CoPbH3 (Cmcm): solving for the pressure at a given volume per atom

We want the pressure at which CoPbH3 (Cmcm) has a volume per atom of 10.94 Å³, to within 0.05 Å³. The runs use rVV10 in the unnamed plane-wave code. The available settings are 0, 1, 2, 3 and 4 GPa. There are no runs at any other setting.

First run, at 0 GPa: 11.73 Å³. The value so far is too high. Since pressure lowers the volume per atom, the next setting to try is 2 GPa, on the side that this points to. It gives 11.15 Å³. A straight line through the last two runs reaches the target at about 2.7 GPa. The nearest available setting is 3 GPa, which gives 10.93 Å³. That is close enough to 10.94 Å³, within the tolerance, so the search ends after three runs.